Using PBE+D3 in CP2K, we search for the pressure that gives Si2N2O (Cmc2_1) a density of 3.159 g/cm³, within 0.030 g/cm³. At settings other than 0, 5, 10 and 15 GPa, no runs could be done.

At 15 GPa, the first calculation gives 3.227 g/cm³. Up to this point the value was too high. It is known that pressure raises the density, so the search moved to 10 GPa and obtained 3.077 g/cm³. No available setting meets the target. The results for 10 GPa and 15 GPa enclose 3.159 g/cm³, yet both lie outside the tolerance. Of these, 15 GPa comes closest with 3.227 g/cm³. Interpolating in a straight line gives about 12.7 GPa for the setting that would match.